Which of these 11 crystals that contain chromium has a mean nearest-neighbour distance of 2.0921 Å, within 0.0300 Å? I calculated the mean nearest-neighbour distance one candidate at a time with PBE in VASP 6.6.1. For reference, the mean atomic mass of each candidate, known beforehand:

\begin{tabular}{lr}
\hline
candidate & mean atomic mass (u) \\
\hline
Cr3SnO8 (Pmmm) & 33.6 \\
CrCu2SnS4 (I-42m) & 53.3 \\
CrSeO6 (Pmma) & 28.4 \\
SrCaCrBiSe6 (F-43m) & 86.2 \\
CrMo2 (P-3m1) & 81.3 \\
NbCrN2 (P-6m2) & 43.2 \\
CrW3Mo2N6 (C2/m) & 73.3 \\
CrSi (zinc blende) & 40.0 \\
Ti2CrMo5N8 (P3m1) & 46.2 \\
CrWN2 (P-3m1) & 66.0 \\
NbCr2 (cubic Laves) & 65.6 \\
\hline
\end{tabular}

Past results on crystals that contain chromium point one way. A higher mean atomic mass usually comes with a larger mean nearest-neighbour distance, and that helps decide what to try.

First candidate: Ti2CrMo5N8. Its mean nearest-neighbour distance comes out at 2.1317 Å.

That's too high, so next is a crystal with a lower mean atomic mass: NbCrN2, at 43.2 u. It gives 2.1140 Å.

That matches the target of 2.0921 Å, and the search is done after two runs.